# Finding the pressure that gives SrBi (Cmcm) a chosen lattice parameter a

For SrBi (Cmcm), we want to find the pressure at which the lattice parameter a comes to 4.8549 Å, within 0.0100 Å. We answer this with calculations using PET-OMAD-S in UPET. To answer this, we work with a short list of settings: 0, 1.5, 3 and 6 GPa. No other settings can be used for the runs.

To start, we run the calculation at 6 GPa. It gives 4.6579 Å. Let us use what we know from physics. The current value is too low, and pressure usually shortens the lattice parameters. That points us toward 3 GPa, and the calculation gives 4.7399 Å.

If we draw a straight line through the last two results, it meets the target at roughly -1.2 GPa. We take the closest available setting, 0 GPa, and get 4.8594 Å. This is within the tolerance, so we stop. In total the search needed three runs.